Task: among 12 crystals of space group P3m1, find one with an elastic constant C33 of 68.59 GPa to within 10.00 GPa. Candidates are calculated one after another with PBEsol in Quantum ESPRESSO. Each candidate's mean nearest-neighbour distance is known from previous calculations and listed below.

```
candidate  mean nearest-neighbour distance (Å)
AlBSbP                                    2.15
ZnSiN2                                    1.78
MgZn2CdO4                                 1.99
Al2GaN3                                   1.90
Zn2BeS3                                   2.20
Cd2SiGeN4                                 1.88
MgCdHgTe3                                 2.80
GaAlN2                                    1.91
Hg3TeS2                                   2.58
SrAlSiH                                   2.11
ScGaInN3                                  2.20
GaInBP3                                   2.19
```

For crystals of space group P3m1, past results show mean nearest-neighbour distance and elastic constant C33 mostly moving in opposite directions: a larger mean nearest-neighbour distance, a lower elastic constant C33. That steers the search. The first run is ZnSiN2, giving 405.16 GPa. The last result is above the target, so the search moves to a larger mean nearest-neighbour distance. Zn2BeS3, with 2.20 Å, gives 168.25 GPa. Since the value exceeds the target, the next candidate is Hg3TeS2, whose mean nearest-neighbour distance is larger at 2.58 Å. Its result is 84.18 GPa. Too high, so we chose MgCdHgTe3, with a larger mean nearest-neighbour distance of 2.80 Å. It gives 62.42 GPa. That matches 68.59 GPa within the tolerance, so this is our crystal.